Crystals that contain selenium screened for a target density

From a set of 15 crystals that contain selenium, a crystal with a density of 7.20 g/cm³ (tolerance 0.10 g/cm³) is sought. The calculations are carried out with PBEsol in Quantum ESPRESSO 7.5, for one candidate at a time.

The table below gives the known mean atomic mass for every candidate.

| candidate | structure | mean atomic mass (u) |
|---|---|---|
| ZnGa2Se4 | Ama2 | 74.39 |
| Zn2SeS | P3m1 | 60.45 |
| Mg5PbSe3S3 | Cm | 55.15 |
| ScAlGaInSe6 | R3 | 73.03 |
| Sn4SeS3 | Cmmm | 81.25 |
| Au2HgSnSe4 | I-42m | 128.64 |
| NiAuSe2 | Amm2 | 103.40 |
| Ga4Cu2AsPSe4 | C222 | 68.98 |
| HgPb3Te3Se | R3m | 160.50 |
| ZnGa2Se4 | I-4 | 74.39 |
| Cd4TeSe3 | P3m1 | 101.77 |
| YTlSe2 | R-3m | 112.81 |
| Be2Hg3Se4S | I-4m2 | 96.77 |
| CdHg2Se3 | Imm2 | 125.08 |
| Cd4Hg2SeS5 | P3m1 | 90.84 |

The search is guided by earlier results for crystals that contain selenium: in these, a higher mean atomic mass is mostly accompanied by a higher density. Cd4Hg2SeS5 is taken as the starting candidate, and its density is found to be 5.90 g/cm³. This lies below the target. With its higher mean atomic mass of 125.08 u, CdHg2Se3 is calculated next and gives 7.23 g/cm³. This lies within the tolerance around the target of 7.20 g/cm³, so this crystal is the one sought. The search required two runs.